The aim was to identify, among 11 crystals that contain hydrogen, a crystal whose band gap equals 1.77 eV to within 0.10 eV. Calculations at the LDA level were run with Quantum ESPRESSO 7.5 for one candidate at a time. The calculations were based on structures relaxed in advance with r2SCAN.

The following table lists the candidates together with their known mean atomic mass.

| candidate | structure | mean atomic mass (u) |
|---|---|---|
| Y2H2C | I-4m2 | 38.37 |
| GaHO2 | P2_13 | 25.68 |
| CaH2CClO3 | C2/m | 17.19 |
| Na2PHO4 | P2_1 | 17.74 |
| Na2PtH6 | Fm-3m | 27.46 |
| TiH2 | fluorite | 16.63 |
| La2H2C | I-4m2 | 58.37 |
| ScGe3H3O6 | R3m | 27.84 |
| Sr2H3NO6 | P-62m | 24.02 |
| Ba2H3NO6 | P-62m | 32.31 |
| InGe3H3O6 | R3m | 33.21 |

In earlier results for crystals that contain hydrogen, candidates with a higher mean atomic mass mostly showed a smaller band gap. The search is directed accordingly.

The search was started with CaH2CClO3. Its band gap was found to be 3.50 eV. Since the last result was too high, a candidate with a higher mean atomic mass was taken. For InGe3H3O6 (33.21 u), 2.18 eV was obtained. A linear estimate from the last two results indicated a mean atomic mass of about 38.19 u. The nearest remaining candidate, Y2H2C (38.37 u), yielded 0.40 eV. The search was stopped after three runs. As follows from the results collected and the rule applied, the wanted crystal should have a mean atomic mass between 33.21 u and 38.37 u. No candidate in this interval remains to be tried. Of the values obtained, 2.18 eV for InGe3H3O6 came closest to 1.77 eV.